Among 14 crystals of two elements, which one reaches a product of resistivity and mean free path of 19.99 ×10⁻¹⁶ Ω m², within 0.50 ×10⁻¹⁶ Ω m²? Candidates are calculated one by one with PBEsol in VASP 6.6.1.

For each candidate, the volume per atom is available from earlier calculations:

| candidate | structure | volume per atom (Å³) |
|---|---|---|
| MgRu | WC type | 14.97 |
| Ti2N | rutile | 12.04 |
| NiPd | Pmmn | 12.64 |
| TaRu3 | Cu3Au type | 14.32 |
| Hf2Ge | I4/mcm | 18.73 |
| V5Ir | Cmmm | 13.00 |
| Pd3Sn | I4/mmm | 15.69 |
| NiRu2 | fluorite | 14.08 |
| Ta2Si | CdI2 type | 17.18 |
| NiTc3 | Cu3Au type | 13.03 |
| Ag3Au | I4/mmm | 16.68 |
| YTl | CsCl type | 26.01 |
| Al3Cu | Cu3Au type | 14.78 |
| Co3Rh | R-3m | 11.42 |

The choice is guided by a trend seen in earlier results for crystals of two elements: a larger volume per atom mostly goes with a larger product of resistivity and mean free path.

1. I began with NiTc3 and got a product of resistivity and mean free path of 5.26 ×10⁻¹⁶ Ω m².
2. Too low. Moving to a larger volume per atom, the next candidate is YTl at 26.01 Å³, giving 20.31 ×10⁻¹⁶ Ω m².

It falls within the tolerance, so the crystal has been found.